# Picking one crystal from crystals of space group P-6m2 that contain nitrogen by its density of states near the Fermi level

Goal: find which of 13 crystals of space group P-6m2 that contain nitrogen has a density of states near the Fermi level of 0.413 states/eV per atom, within 0.020 states/eV per atom. The density of states near the Fermi level is calculated for one candidate at a time with WC in FLEUR MaX-R8.1. Before these runs, all structures were relaxed using r2SCAN.

For guidance, the known mean atomic mass of all candidates:

| candidate | mean atomic mass (u) |
|---|---|
| ZrTaNb2N4 | 64.25 |
| TaNbN2 | 75.47 |
| Zr3W2N5 | 71.14 |
| HfMoN2 | 75.61 |
| W2Mo3N5 | 72.56 |
| NbCrN2 | 43.23 |
| TiNbN2 | 42.20 |
| Zr2Ta2VN5 | 66.53 |
| Cr3W2N5 | 59.37 |
| Ti4ZnPbN2 | 61.51 |
| Ta2Nb2VN5 | 66.87 |
| NbVN2 | 42.97 |
| Ta4VN5 | 84.48 |

For crystals of space group P-6m2 that contain nitrogen, earlier calculations found a lower density of states near the Fermi level mostly where the mean atomic mass is higher. The next candidate is picked on that basis.

A first calculation for W2Mo3N5 gives 0.592 states/eV per atom.

Since the value is too high, Ta4VN5 is tried next for its higher mean atomic mass of 84.48 u. It gives 0.070 states/eV per atom.

The last two results give a linear estimate of about 76.65 u for the mean atomic mass. Among the remaining crystals HfMoN2 is closest, at 75.61 u. It gives 0.426 states/eV per atom.

With 0.426 states/eV per atom for HfMoN2, the search ends after three runs.